Finding the pressure that gives Ba2HfO4 (I4/mmm) a target electronic permittivity

This search asks at which pressure the electronic permittivity of Ba2HfO4 (I4/mmm) reaches 4.39, within 0.01. PBE calculations in VASP answer it. The data set contains runs at 0, 4, 8 and 12 GPa only.

We start at 0 GPa and obtain 4.36.

A value that is too low at the outermost setting leaves only one direction open. The search therefore tries 4 GPa next and obtains 4.39.

The result is close enough to the target, and no further run is needed.